Screening crystals of four elements for a chosen value of effective electron mass

Which of these 9 crystals of four elements has an effective electron mass of 0.588 mₑ, within 0.050 mₑ? I answered this with LAK calculations in VASP 6.6.1, one candidate after another. Before these calculations I relaxed the structures with r2SCAN+rVV10.

For reference, here is the minimum direct gap of every candidate from earlier calculations.

```
candidate,minimum direct gap (eV)
ScPbSbBr2 (P-6m2),0.945
Sn3Bi6Te11Se (Cm),0.837
Al2B4P3N3 (Amm2),1.679
Ca2TaBiO6 (Pmm2),2.424
TaSn2BiO6 (Pmm2),2.172
Ba2TaBiO6 (Pmm2),2.816
Al2B4As3N3 (Amm2),1.483
TaPb2BiO6 (Pmm2),1.914
SnBiSbTe4 (R-3m),0.591
```

The choice is guided by earlier results for crystals of four elements, where a larger minimum direct gap has mostly come with a larger effective electron mass. I start with SnBiSbTe4, which gives 0.217 mₑ. That is too low, so I take a crystal with a larger minimum direct gap: ScPbSbBr2, with 0.945 eV. It gives 0.420 mₑ. Going by a straight line through the last two results, the target lies near a minimum direct gap of 1.238 eV. The closest remaining candidate is Al2B4As3N3, at 1.483 eV, which gives 0.597 mₑ. So this is the one, found after three runs.